### Finding the pressure at which Si3C (P-4m2) reaches a target density

At what pressure is the density of Si3C (P-4m2) equal to 2.844 g/cm³, within 0.010 g/cm³? We answer with LDA runs in SIESTA 5.4.2. The search is restricted to 0, 3, 6 and 9 GPa, since no other settings can be run.

The first run, at 0 GPa, gives 2.759 g/cm³.
So far the result is too low, and pressure raises the density. This points to 6 GPa, which gives 2.878 g/cm³.
A linear estimate gives about 4.3 GPa. The nearest setting that can be run is 3 GPa. It gives 2.820 g/cm³.
The search ends without a match: 3 GPa and 6 GPa are neighbouring settings whose results bracket 2.844 g/cm³, yet both miss the tolerance. Closest is 3 GPa (2.820 g/cm³). Linear interpolation places 2.844 g/cm³ at about 4.2 GPa.

For reference, all runs of this exercise are tabulated below in the order performed.

| pressure (GPa) | density (g/cm³) |
|---|---|
| 0 | 2.759 |
| 6 | 2.878 |
| 3 | 2.820 |